Candidates: 14 crystals of space group I-42m that contain phosphorus. Target density: 5.365 g/cm³, within 0.200 g/cm³. Method: r2SCAN in GPAW, one candidate at a time.

The mean atomic mass of all candidates is already at hand:

| candidate | mean atomic mass (u) |
|---|---|
| In4SbAs2P | 95.23 |
| Re3P | 147.40 |
| In2CdGeP4 | 67.32 |
| In4AsPN2 | 74.15 |
| NiSi3P4 | 33.36 |
| Li3PS4 | 22.50 |
| Al4AsPN2 | 30.23 |
| Cu3PS4 | 43.73 |
| KAg2PS4 | 51.76 |
| Au3PS4 | 93.77 |
| Mo3P | 79.71 |
| Al4As3P | 45.46 |
| Cu2AgPSe4 | 72.73 |
| Ga4Bi2SbP | 106.20 |

Earlier results cover crystals of space group I-42m that contain phosphorus. In these, the density is mostly higher where the mean atomic mass is higher. The search uses this as a guide.

The opening candidate, Li3PS4, yields 1.895 g/cm³. The result falls short of the target. So the search moves to a higher mean atomic mass, picking KAg2PS4 (51.76 u). The result is 3.793 g/cm³. Fitting a straight line to the last two points gives a mean atomic mass of about 75.99 u. In4AsPN2, at 74.15 u, is the nearest match left. It yields 5.941 g/cm³. A straight line through the last two results puts the target at a mean atomic mass of about 68.15 u. Of the remaining candidates, In2CdGeP4 comes nearest, at 67.32 u. It gives 4.648 g/cm³. The value lies below the target. A candidate with a higher mean atomic mass is needed. Cu2AgPSe4, at 72.73 u, gives 5.522 g/cm³. This crystal meets the target of 5.365 g/cm³. The search stops.